We sought, among 10 crystals that contain strontium, a crystal with a shear modulus of 47 GPa, within 3 GPa. The shear modulus was calculated for one candidate at a time with SevenNet-0+D3(BJ) in SevenNet 0.13.0.

Earlier calculations provide the formation energy for every candidate. These values are collected in the following table.

| candidate | structure | formation energy (eV/atom) |
|---|---|---|
| SrCa2Ga3Ge3H3 | R3 | -0.5187 |
| SrHfTaNbO8 | Cm | -3.0059 |
| Sr4ZrTi3O12 | Im-3m | -3.2721 |
| Sr2CaGa3Ge3H3 | R3 | -0.5304 |
| Sr2ZnTeO6 | C2/m | -2.1473 |
| BaSrZr2O6 | Fm-3m | -3.3259 |
| BaSrHfTiO6 | Pmmm | -3.3617 |
| SrZrI2O2 | P4mm | -2.5825 |
| SrLi3InTe4 | P-43m | -0.7070 |
| Sr3Ca2O5 | C2/m | -2.9684 |

For crystals that contain strontium, earlier calculations indicate that the shear modulus is mostly lower where the formation energy is higher. This relation informed the order in which candidates were examined.

1. For BaSrZr2O6, taken first, the result is 90 GPa.
2. Since the result is too high, a candidate with a higher formation energy was selected, namely SrZrI2O2 (-2.5825 eV/atom), which gives 23 GPa.
3. The last two results, connected by a straight line, point to a formation energy of around -2.8488 eV/atom. Of those remaining, Sr3Ca2O5 lies nearest at -2.9684 eV/atom and yields 58 GPa.

The search ended without success. Judging from the values already computed and from the rule by which candidates were chosen, a suitable crystal would have its formation energy in the range -2.9684 eV/atom to -2.5825 eV/atom. No remaining candidate meets this condition. Of those calculated, Sr3Ca2O5 came closest, at 58 GPa.